### Finding a crystal with a given volume per atom among crystals of four elements

We look for a crystal with a volume per atom of 22.232 Å³, allowing 0.800 Å³. There are 11 candidates, all crystals of four elements. The calculations use PBE in VASP, one candidate at a time. Known values of the mean atomic mass for all candidates:

```json
[
  {"candidate": "La2AlPtSi2", "structure": "Imm2", "mean atomic mass (u)": 92.68},
  {"candidate": "SrNbAsO6", "structure": "P312", "mean atomic mass (u)": 39.05},
  {"candidate": "Li2SnPbI6", "structure": "P4/m", "mean atomic mass (u)": 110.12},
  {"candidate": "Lu4ZrSe4O4", "structure": "C2/m", "mean atomic mass (u)": 90.08},
  {"candidate": "Er2V4Al3C3", "structure": "Cmcm", "mean atomic mass (u)": 54.61},
  {"candidate": "Sc2Al3InN6", "structure": "Cm", "mean atomic mass (u)": 30.81},
  {"candidate": "Zn2Hg2Te3Se", "structure": "Pm", "mean atomic mass (u)": 124.21},
  {"candidate": "GaSbAsN", "structure": "P3m1", "mean atomic mass (u)": 70.10},
  {"candidate": "YZr2Co13C2", "structure": "P6/mmm", "mean atomic mass (u)": 58.97},
  {"candidate": "Cs2TiGe3O9", "structure": "P6_3/m", "mean atomic mass (u)": 45.04},
  {"candidate": "TiAlPdAs", "structure": "Pmn2_1", "mean atomic mass (u)": 64.05}
]
```

For crystals of four elements, those with a higher mean atomic mass mostly have a larger volume per atom. This guides the choice.

Start with Lu4ZrSe4O4. The result is 18.976 Å³. Too low. Next is La2AlPtSi2, whose mean atomic mass is higher (92.68 u). The result is 22.756 Å³. The result meets 22.232 Å³. This is the crystal we sought, found after two runs.